Among 9 point defects in crystals that contain gallium, one with a substitution energy of 1.19 eV (tolerance 0.07 eV) is wanted. Candidates are calculated singly with PET-OMat-S in UPET 0.3.1.

Earlier calculations give the following values of change in volume per atom for the candidates.

<table>
<tr><th>candidate</th><th>crystal structure</th><th>defect</th><th>change in volume (%)</th></tr>
<tr><td>Al2Ga3As2P3</td><td>Cm</td><td>Ge-doped, cell of 30 atoms</td><td>0.217</td></tr>
<tr><td>ScZnGaO4</td><td>R3m</td><td>Pb-doped, cell of 28 atoms</td><td>3.310</td></tr>
<tr><td>Al2GaN3</td><td>Cmc2_1</td><td>In-doped, cell of 24 atoms</td><td>2.822</td></tr>
<tr><td>Ga5InAs3P3</td><td>Pm</td><td>S-doped, cell of 24 atoms</td><td>1.035</td></tr>
<tr><td>GaIn2Sb3</td><td>P3m1</td><td>Mg-doped, cell of 24 atoms</td><td>0.743</td></tr>
<tr><td>GaCo</td><td>CsCl type</td><td>Cd-doped, cell of 32 atoms</td><td>1.613</td></tr>
<tr><td>GaBP2</td><td>R3m</td><td>Zn-doped, cell of 28 atoms</td><td>-0.693</td></tr>
<tr><td>Cr3Ga</td><td>Pm-3n</td><td>Zn-doped, cell of 32 atoms</td><td>-0.034</td></tr>
<tr><td>Al4GaAs5</td><td>R3m</td><td>S-doped, cell of 30 atoms</td><td>-0.601</td></tr>
</table>

The choice of candidate follows a trend seen in earlier results for point defects in crystals that contain gallium: a larger change in volume per atom mostly comes with a higher substitution energy.

1. Starting with Pb-doped ScZnGaO4, we obtain a substitution energy of 7.21 eV.
2. The result is above the target. We move to a smaller change in volume per atom and try Zn-doped GaBP2 (-0.693 %), which gives 0.43 eV.
3. A linear estimate from the last two results points to a change in volume per atom near -0.244 %. The closest remaining candidate is Zn-doped Cr3Ga, at -0.034 %, with a result of 0.86 eV.
4. A straight line through the two latest results suggests a change in volume per atom of about 0.472 %. The next run is for Ge-doped Al2Ga3As2P3, at 0.217 %, and gives 1.47 eV.

The search was aimed at 1.19 eV and is now closed without a result. Going by the results and the rule used to pick candidates, the change in volume per atom should lie between -0.034 % and 0.217 %. No untried candidate sits in that interval. The best approach came from Ge-doped Al2Ga3As2P3, with 1.47 eV.